Which pressure brings the volume per atom of HfNb2N3 (P-3m1) to 10.513 Å³, within 0.010 Å³, can be answered with PET-OMAD-S calculations in UPET, and that is what was done here. Keep in mind that the available settings are limited to 0, 2.5, 5 and 7.5 GPa.

The search begins at 2.5 GPa, which gives 10.670 Å³. The value so far is too high, and since pressure lowers the volume per atom, the next setting to try is 5 GPa, which gives 10.592 Å³. A straight line through the last two runs reaches the target at about 7.5 GPa. The nearest available setting is 7.5 GPa, which gives 10.519 Å³. That falls within the tolerance, so no further runs are needed.

Putting the runs together in the order they were made gives the following table.

```
pressure (GPa)	volume per atom (Å³)
2.5	10.670
5	10.592
7.5	10.519
```